Which of these 10 crystals of space group I4_1md has a density of 6.35 g/cm³, within 0.10 g/cm³? To find out, I calculate the density for one candidate at a time with WC in SIESTA 5.4.2. The mean atomic mass of each candidate is already known and is listed below.

```
candidate  mean atomic mass (u)
TiSiO4                     23.3
GeSnO4                     42.6
TaAs                      127.9
NbNO                       41.0
SiGeO4                     27.5
TiMoN                      52.6
LaNiSi                     75.2
TaAlO4                     45.3
NbAs                       83.9
NbP                        61.9
```

Among crystals of space group I4_1md, a higher mean atomic mass has mostly gone with a higher density in earlier results. That helped decide which candidate to try. The first candidate was TiSiO4, with a density of 4.24 g/cm³. The result lies below the target. The next candidate was TiMoN, with a higher mean atomic mass of 52.6 u, and it gave 7.34 g/cm³. Drawing a straight line through the last two results, the target should lie near a mean atomic mass of 43.2 u. The closest remaining candidate is GeSnO4 (42.6 u), which gave 6.33 g/cm³. That matches the target of 6.35 g/cm³ within the tolerance, so this is the crystal I was looking for. It took three runs to find it.